# Finding the biaxial strain in the (0001) plane at which AlGaPN (P3m1) reaches a target volume per atom

The task is to find the biaxial strain in the (0001) plane at which AlGaPN (P3m1) has a volume per atom of 15.590 Å³, to within 0.020 Å³. Calculations with SevenNet-l3i5, performed in SevenNet, provide the answer. Runs are available at -0.8, 0, +0.8 and +1.6 % and at no other settings.

The run at 0 % serves as a starting point and gives 15.439 Å³. Because the current value is too low and stretching a crystal usually gives it more volume, the setting is moved accordingly. The run at +0.8 % gives 15.601 Å³. Since this is within the tolerance, the search is complete.